## Finding the share of Ni replaced by Al at which Ni (fcc) reached a chosen shear modulus

We searched for the share of Ni replaced by Al at which Ni (fcc) had a shear modulus of 68 GPa, allowing a deviation of 1 GPa. All runs used EAM in LAMMPS 22 Jul 2025. We could only run calculations at 0, 25, 75 and 100 %, so we limited the search to these settings.

At 100 %, the first calculation gave 29 GPa. We had started at one end of the range, and the result there was already too low. Because no setting lay further out on that side, the search could only continue in the other direction. The next run used 75 % and returned 68 GPa. This met the target of 68 GPa within the tolerance, so we stopped.